The mean nearest-neighbour distance of CdPbTeSe (R3m) as a function of pressure: locating a target value

Our question concerns CdPbTeSe (R3m): which pressure yields a mean nearest-neighbour distance of 2.9306 Å within 0.0040 Å? We proceed by running r2SCAN calculations in GPAW. Since calculations could be done at 0, 1.5, 3, 4.5 and 6 GPa only, the question must be answered among these values.

At 1.5 GPa, the starting point, the result is 2.9546 Å. The value so far is too high. Since pressure usually brings the atoms closer together, the next setting to try is 3 GPa, which gives 2.9313 Å. This is within the tolerance, so the search ends here.